To locate the pressure that brings the change in volume per atom of Nb2SiC (Pmmn) to −4.0 % (tolerance 0.2 %), we carried out a series of r2SCAN calculations with VASP. Calculations are available only at the following settings: 4, 8, 12 and 16 GPa.

An initial calculation at 12 GPa yields −5.5 %. As the result lies below the target and a single run does not indicate which way to proceed, we tried 16 GPa, which gives −7.0 %. A linear estimate from the last two results places the target near 8.0 GPa. At the closest available setting, 8 GPa, we obtain −3.9 %. This agrees with the target of −4.0 % within the tolerance, and the search ends after three runs.